This part looks for a crystal among 10 films with (111) faces that contain silver whose work function is 4.503 eV, with a tolerance of 0.030 eV. Candidates are calculated one after the other with PBE, using GPAW.

The mean nearest-neighbour distance of each candidate is already known from earlier calculations and is listed in the table below.

| candidate | crystal structure | film | mean nearest-neighbour distance (Å) |
|---|---|---|---|
| Mg2AgAu(111) | – | 7 Å, Mg at the surface | 2.92 |
| Fe2Ag(111) | – | 7 Å, Fe at the surface | 2.78 |
| Ag3Au(111) | – | 7 Å, Ag at the surface | 2.92 |
| Ni3Ag2(111) | – | 10 Å, Ag at the surface | 2.48 |
| Ti3Ag(111) | Cu3Au type | 7.1 Å | 2.86 |
| AgPt2(111) | – | 7 Å, Pt at the surface | 2.86 |
| Co2Ag(111) | – | 7 Å, Co at the surface | 2.71 |
| AgSn2(111) | fluorite | 7.9 Å | 2.89 |
| Cd2AgAu(111) | – | 7 Å, Cd at the surface | 2.93 |
| Ag2Ru(111) | antifluorite | 7.2 Å | 2.65 |

Earlier results for films with (111) faces that contain silver show that those with a larger mean nearest-neighbour distance mostly have a lower value of the work function. This was used to guide the choice of candidates.

Starting with AgSn2(111), the work function comes out as 4.045 eV.

This is too low, so the next candidate has a smaller mean nearest-neighbour distance: Fe2Ag(111), with 2.78 Å. It gives 4.331 eV.

The last two results give a straight line. The target lies at a mean nearest-neighbour distance of about 2.71 Å. Of the candidates left, Co2Ag(111) is closest (2.71 Å). It gives 4.794 eV.

At this point the search has to end. The results so far, read together with the rule we followed, point to a mean nearest-neighbour distance somewhere between 2.71 Å and 2.78 Å, but there is no candidate left to try in that interval. Of the three runs, the one for Fe2Ag(111) came nearest, giving 4.331 eV.